At which strain along [0001] under uniaxial stress does the maximum zone-centre phonon frequency without LO shift of Cu2Au (CdI2 type) reach 263 cm⁻¹, within 1 cm⁻¹? Answered by EAM calculations in LAMMPS. Settings other than -3, -2, -1 and 0 % cannot be run.

Run 1, at 0 %, gives 256 cm⁻¹. With the first run at an end of the range and its value too low, only one direction is left. Running −1 % gives 264 cm⁻¹.

This is within tolerance, and the search ends after two runs. By interpolation between runs, 263 cm⁻¹ itself lies at about −0.88 %.